## ZnSe (zinc blende): finding the biaxial strain in the (001) plane that gives a chosen volume per atom

At what biaxial strain in the (001) plane does the volume per atom of ZnSe (zinc blende) reach 22.754 Å³, within 0.020 Å³? Calculations with PBEsol in ABINIT 10.8.3 answer this question. Runs are possible at 0, +0.75, +1.5 and +2.25 % and at no other setting.

Starting at 0 %, we obtain 22.367 Å³. The value so far is too low. It is known that stretching a crystal usually gives it more volume. The next setting is therefore +0.75 %, on the side this points to. It gives 22.500 Å³. By a linear estimate, the target lies at about +2.18 %. The closest setting we can use is +2.25 %, which gives 22.744 Å³. This lies within the tolerance. The search ends here.